## Tuning the band gap of SiC (P6_3mc) by shear strain between [11-20] and [1-100]

We want the shear strain between [11-20] and [1-100] at which SiC (P6_3mc) has a band gap of 1.921 eV, with a tolerance of 0.020 eV. Each run is a PBEsol calculation in FLEUR. Runs can be done at 0, +1.2, +2.4 and +3.6 %, and at no other setting.

Starting at +1.2 %, the calculation gives 2.020 eV.

The value is above the target. With only one run we cannot tell which way to move, so we try +2.4 %. The result is 1.921 eV. The result meets the target of 1.921 eV within the tolerance. The search stops here.